At what number of layers is the electron affinity of AlAgCl4 (C2/m) 3.50 eV, to within 0.02 eV? We find out with PBE+D3(BJ) calculations in Quantum ESPRESSO 7.5. Runs are possible only at 1, 2, 3 and 4 layers.

The first run, at 1 layer, gives 3.21 eV. The first run sits at an end of the available range, and its value is too low. This leaves settings on one side only. The next run uses 2 layers and gives 3.42 eV. The last step helped but did not go far enough. We push on to 3 layers, which gives 3.50 eV. The value falls within the tolerance. No further run is needed.